This search determined the share of P replaced by As at which the volume per atom of Ga2In4Sb3P3 (C2) equalled 28.553 Å³ within 0.080 Å³, using LDA in CP2K. At no setting other than 0, 33.3, 66.7 and 100 % was a run possible.

At 66.7 %, the starting point, the result was 27.981 Å³. The result was too low, and by itself it could not show the direction to take. A run at 100 % followed and gave 28.541 Å³. With this value inside the tolerance, the search was complete after two runs.